### Selection from crystals of space group P3m1 for a given mean nearest-neighbour distance

Goal: among 12 crystals of space group P3m1, one with a mean nearest-neighbour distance of 2.570 Å, within 0.040 Å. Candidates run one by one with PET-OMAD-S in UPET 0.3.1.

Each candidate with its known mean atomic mass:

\begin{tabular}{lr}
\hline
candidate & mean atomic mass (u) \\
\hline
Si3Ge3C2 & 40.8 \\
Zr3Ta2 & 127.1 \\
LuAlP2 & 66.0 \\
Zn3HgTe2Se2 & 101.2 \\
Al4Ga2Sb5N & 72.5 \\
Ga2In2Sb3P & 95.7 \\
Si5SnC6 & 27.6 \\
GeSnPb4 & 170.0 \\
GaB3As2N2 & 35.0 \\
HfTi5CN5 & 41.7 \\
In2BN3 & 47.1 \\
TaW2Mo2C5 & 80.1 \\
\hline
\end{tabular}

For crystals of space group P3m1, earlier results link a higher mean atomic mass mostly to a larger mean nearest-neighbour distance, which guides the next choice.

Start with GeSnPb4. Its mean nearest-neighbour distance is 2.852 Å. This is too high, so a crystal with a lower mean atomic mass is taken next: Zr3Ta2, whose mean atomic mass is 127.1 u. It gives 3.011 Å. The result for Zr3Ta2 goes the wrong way. Mean atomic mass does not decide everything. Search goes on. To bring the result down, Al4Ga2Sb5N was tried, having a lower mean atomic mass of 72.5 u. It gives 2.470 Å. Linear estimate from the last two results: mean atomic mass about 82.6 u. Closest remaining is TaW2Mo2C5, at 80.1 u, giving 2.183 Å. Contrary to the guide, TaW2Mo2C5 is further off. Mean atomic mass alone does not set the result. Continuing. To bring the value up, Zn3HgTe2Se2 is next, as its mean atomic mass is higher (101.2 u). The result is 2.547 Å. It is within tolerance, so this is the crystal sought.